Search among crystals that contain nitrogen for a given shear modulus

Goal: among 10 crystals that contain nitrogen, find one with a shear modulus of 41.13 GPa within 4.00 GPa. The shear modulus is computed with PET-OMat-S in UPET 0.3.1 for one candidate after another.

The table below lists the formation energy of each candidate from earlier calculations.

| candidate | formation energy (eV/atom) |
|---|---|
| Al3Ga3Sb2N4 (Cm) | -0.40 |
| Al2InB5N8 (I-4m2) | -0.63 |
| V3Mo2N5 (R-3m) | -0.70 |
| Sc4InN5 (I4/m) | -1.50 |
| Zr4Nb2C3N3 (P-3m1) | -1.21 |
| ScAlN2 (R-3m) | -1.54 |
| Mn3ZnGa2Co2N2 (Fmmm) | -0.14 |
| AlAuC2N4 (C2/m) | -0.17 |
| YScAlN3 (C2/m) | -1.50 |
| TiTa2NbN4 (Pmm2) | -1.30 |

Earlier results for crystals that contain nitrogen show that those with a higher formation energy mostly have a lower shear modulus. This relation guides the choice among the candidates. The first candidate is YScAlN3, with a shear modulus of 95.91 GPa. The value lies above the target, which points to a higher formation energy. The next candidate is V3Mo2N5, with -0.70 eV/atom, and it yields 97.92 GPa. With V3Mo2N5 the result moved away from the target. So formation energy alone does not settle it, and I continue. Since the result is above the target, I picked a crystal with a higher formation energy: Mn3ZnGa2Co2N2, at -0.14 eV/atom. It gives 41.51 GPa. That is within tolerance of the target, so this is the crystal the search was for.